Among 9 crystals of space group P3m1, a crystal with a volume per atom of 18.52 Å³, within 0.50 Å³, is sought. Candidates are calculated one after the other with PBEsol in the unnamed plane-wave code. The table below lists the known mean atomic mass of each candidate.

```
candidate    mean atomic mass (u)
Zn5Cd2GeO8                   47.0
In3NiPd                     101.9
ScAl2Ga3As6                  63.1
Al3GaIn2N6                   38.7
Hf6Ge7Pb2C                  125.4
Ti3Al2RuN2                   40.8
Co3Ni2Ru                     65.9
K3NaTeSeO8                   33.9
ScAlBN3                      20.8
```

In choosing candidates, use is made of earlier results for crystals of space group P3m1, in which a larger volume per atom was mostly found where the mean atomic mass was higher.

1. A first calculation was made for Ti3Al2RuN2, giving 12.91 Å³.
2. To bring the result up, a candidate with a higher mean atomic mass is needed. The next calculation is for Co3Ni2Ru, with a mean atomic mass of 65.9 u, and gives 11.01 Å³.
3. With Co3Ni2Ru, the result moved in the wrong direction, contrary to the rule of thumb. The mean atomic mass alone is evidently not decisive, and the search was carried on. Since the result was too low, Hf6Ge7Pb2C was chosen next for its higher mean atomic mass of 125.4 u. A value of 24.48 Å³ was obtained.
4. According to a straight line through the last two results, a mean atomic mass of about 99.1 u is needed. The nearest remaining candidate, In3NiPd (101.9 u), gave 18.49 Å³.

Since this crystal meets the target, it is taken as the result of the search, which required four runs.